Calculations with WC, run in SIESTA, are used to find the share of Ga replaced by Al that gives Ga2O3 (C2/m) a density of 5.8 g/cm³ within 0.1 g/cm³. The runs are restricted to the settings 0, 25, 50, 75 and 100 %. Intermediate values cannot be computed.

The search begins at 100 %, with a result of 3.6 g/cm³. The first value, obtained at the extreme setting, falls short of the target. Only one side is left open, and the next run, with 75 %, gives 4.2 g/cm³. Drawing a straight line through the last two results places the target at about 8 %. The run is made at 0 %, the nearest setting, and gives 5.8 g/cm³. The target is 5.8 g/cm³, and this result falls within the tolerance. The search ends after three runs.